# A survey of crystals of space group Amm2 in pursuit of a target minimum direct gap

Here, 8 crystals of space group Amm2 are candidates for a minimum direct gap of 2.90 eV, with a tolerance of 0.03 eV. Their minimum direct gaps are calculated singly with vdW-DF, run in SIESTA 5.4.2, until one fits.

The candidates are listed below together with their mean atomic mass, which is known beforehand.

```
candidate   mean atomic mass (u)
AlB5N6                        14
SrHf2SnO6                     66
Zr2HfTiSe8                    87
Zr2HfTiO8                     45
ScNbPb2O6                     65
ScTaPb2O6                     74
Hf2SnPbO6                     78
CaHf2SnO6                     61
```

The choice of candidates is guided by a trend seen in earlier results for crystals of space group Amm2, in which a higher mean atomic mass is mostly accompanied by a smaller minimum direct gap.

The first candidate is CaHf2SnO6, whose minimum direct gap comes out as 3.40 eV. With the value above the target, ScTaPb2O6 is chosen for its higher mean atomic mass of 74 u. Its result is 2.91 eV. With this value close to 2.90 eV, the search has found its crystal after two runs.